Choosing the pressure that gives CrN (I4/mmm) a target lattice parameter c

In this exercise we ask at which pressure the lattice parameter c of CrN (I4/mmm) reaches 4.0529 Å, within 0.0020 Å. We answer it with PBEsol calculations in GPAW. The available settings are limited to 0, 2.5, 5 and 10 GPa.

We start at 5 GPa. The result is 4.0406 Å.

With the result too low, we use a piece of physics: pressure usually shortens the lattice parameters. That puts the next setting at 0 GPa, and the calculation gives 4.0642 Å.

Drawing a straight line through the last two points, we expect the target near 2.4 GPa. We run the closest setting, 2.5 GPa, and get 4.0521 Å.

That is within the tolerance of the target, so no further runs are needed.

The runs described above are summarised below, from first to last.

```
pressure (GPa)   c (Å)
5               4.0406
0               4.0642
2.5             4.0521
```